This search covers 11 crystals of three elements. The target is a mean nearest-neighbour distance of 2.8855 Å, within 0.0400 Å. r2SCAN calculations in VASP 6.6.1 are run for one candidate at a time.

Below, the candidates are listed with their known mean atomic mass.

| candidate | structure | mean atomic mass (u) |
|---|---|---|
| AlGaNi2 | Heusler | 53.52 |
| In2CuSn3 | P6_3/mmc | 108.22 |
| HfZnN2 | I4_1/amd | 67.97 |
| Ga2In3P5 | C2 | 63.88 |
| NaBiSe2 | P4/mmm | 97.48 |
| CuPbTe2 | P4/mmm | 131.49 |
| AlGaAu | half-Heusler | 97.89 |
| InIrBi | half-Heusler | 172.01 |
| ZnCS3 | R-3c | 34.71 |
| CsVI3 | P6_3/mmc | 112.91 |
| Zn3MoN4 | P2_1 | 43.51 |

Earlier results for crystals of three elements show that those with a higher mean atomic mass mostly have a larger mean nearest-neighbour distance. This trend guides the choice of candidates.

The first candidate is HfZnN2. Its mean nearest-neighbour distance comes out as 2.1793 Å.

The value is below the target. The next candidate needs a higher mean atomic mass. CuPbTe2 has 131.49 u and gives 2.9775 Å.

The target is estimated at a mean atomic mass of about 124.17 u by a straight line through the last two points, and CsVI3, with 112.91 u, is the closest remaining choice. It gives 3.1167 Å.

Contrary to expectation, CsVI3 moved the result away from the target. The mean atomic mass is only a rough guide. Being too high, the result led to the choice of NaBiSe2, a crystal with a lower mean atomic mass of 97.48 u, which yielded 2.8798 Å.

The tolerance is met by this crystal. The search took four runs in total.